Which of 11 crystals that contain bismuth has a band gap of 2.73 eV, within 0.08 eV? I calculated the band gap for one candidate at a time, using HSE06@PBE in GPAW 26.7.0. The structures used here were relaxed beforehand with rVV10. Below is the mean atomic mass of each candidate, which is already known.

\begin{tabular}{lrr}
\hline
candidate & structure & mean atomic mass (u) \\
\hline
BiSbAs2O8 & Pm & 51 \\
NbSn2BiO6 & Pmm2 & 64 \\
Ca2NbBiO6 & Pmm2 & 48 \\
NbPb2BiO6 & Pmm2 & 81 \\
GeBi4Te7 & P-3m1 & 150 \\
GeBiSb3S7 & P3m1 & 73 \\
Ba2NbBiO6 & Pmm2 & 67 \\
InGeBi3Te7 & P3m1 & 142 \\
GeSnBi4Te8 & P-1 & 146 \\
GeBi2Sb2S7 & P3m1 & 80 \\
Sr2NbBiO6 & Pmm2 & 57 \\
\hline
\end{tabular}

The choice of candidates rests on earlier results for crystals that contain bismuth: those with a higher mean atomic mass mostly have a smaller band gap. I started with BiSbAs2O8. Its band gap comes out as 4.37 eV. The value is too high, so a higher mean atomic mass is needed. NbPb2BiO6, at 81 u, gives 2.30 eV. The linear estimate from the last two results is a mean atomic mass of about 75 u. The closest remaining candidate is GeBiSb3S7, at 73 u, giving 0.86 eV. Against the rule of thumb, GeBiSb3S7 moved the value away from the target. The mean atomic mass evidently does not decide alone. I continued from there. Since the value is too low, the next choice is Sr2NbBiO6, whose mean atomic mass is lower at 57 u. The result is 2.78 eV. This crystal is the one being sought, so the search ends after four runs.